# Target density within crystals of space group Cmcm

Target: a density of 7.97 g/cm³, within 0.20 g/cm³, among 16 crystals of space group Cmcm. Candidates are run one by one with LDA in Quantum ESPRESSO. The mean atomic mass of each candidate is already known:

```
candidate  mean atomic mass (u)
BaFe2Se3                   81.0
MgSO4                      20.1
YGa                        79.3
FeHO2                      22.2
TiAl2                      33.9
MgTi2O5                    25.0
InAsO4                     42.3
LaSi6                      43.9
CaSO4                      22.7
YGe                        80.8
CrNiO4                     29.1
TiSi2                      34.7
VAlB                       29.6
WSiGe                      94.9
Ti3O5                      27.9
BaFe2Te3                  105.3
```

Earlier results show a pattern for crystals of space group Cmcm. Those with a higher mean atomic mass mostly also have a higher density, which guides the next pick. For TiAl2, the first candidate, the result is 3.67 g/cm³. Too low. Next comes WSiGe, with a higher mean atomic mass of 94.9 u, giving 11.36 g/cm³. Too high. Next comes LaSi6, with a lower mean atomic mass of 43.9 u, giving 4.06 g/cm³. Joining the last two results by a straight line points to a mean atomic mass of about 71.2 u. Among the rest, YGa, at 79.3 u, is closest. Its result is 5.89 g/cm³. That is too low, so a crystal with a higher mean atomic mass is next: BaFe2Se3, at 81.0 u. It gives 6.53 g/cm³. No match found. The expected mean atomic mass runs from 81.0 u to 94.9 u, based on the results so far and the search rule. No untried candidate lies in this interval. The nearest result was that of BaFe2Se3, at 6.53 g/cm³.